Locating a crystal with a chosen ionisation energy among films with (100) faces

Which of 11 films with (100) faces has an ionisation energy of 5.8 eV, within 0.1 eV? We answer this by calculating one candidate at a time with WC in SIESTA 5.4.2. All structures come from a preceding relaxation carried out with PBEsol.

The following table gives, for each candidate, the band gap as found in earlier calculations.

```
candidate       crystal structure    film  band gap (eV)
Hg5SeS4(100)                I-4m2   8.4 Å          0.929
GaPO4(100)                    I-4   9.9 Å          3.268
Ca4As2O(100)               I4/mmm   9.0 Å          1.106
TiCrO4(100)                Pmn2_1   5.8 Å          0.271
ZnCd2SeS2(100)               Imm2   8.1 Å          1.977
HfTiO4(100)                  C2/m  10.0 Å          1.963
Al5As3P2(100)               I-4m2   7.9 Å          1.106
Al2O3(100)                   C2/m  17.2 Å          4.237
AlB2N3(100)                 I-4m2   8.1 Å          1.492
AlInO3(100)                  C2/m  18.9 Å          2.443
MgZn2O3(100)               Cmc2_1   9.7 Å          2.036
```

For films with (100) faces, earlier results indicate that the ionisation energy is mostly higher when the band gap is larger. The next candidate is chosen with this in mind.

For Ca4As2O(100), the first candidate, the ionisation energy is 2.6 eV. The value falls short of the target. A candidate with a larger band gap is GaPO4(100) (3.268 eV), and its result is 8.5 eV. A straight line through the two latest points gives a band gap of about 2.279 eV. The nearest candidate left is AlInO3(100) (2.443 eV), which gives 6.7 eV. From a linear estimate through the two most recent results, the target should lie at a band gap of about 2.030 eV. The next candidate is MgZn2O3(100), with 2.036 eV, and it gives 6.4 eV. The value exceeds the target. A candidate with a smaller band gap is HfTiO4(100) (1.963 eV), and its result is 5.8 eV. That meets the target of 5.8 eV, so the search stops with this crystal.